Calculations with r2SCAN in VASP were used to determine at which pressure the lattice parameter a of YNbCoAu (Amm2) came to 4.0554 Å, within 0.0040 Å. Runs could be performed only at 0, 3, 6 and 12 GPa.

Starting at 0 GPa, the first result was 3.9926 Å.

At the outermost setting the value was too low. This left the settings on one side only, and of these 6 GPa was taken next. It gave 4.0556 Å. This was within the tolerance, and the search ended there.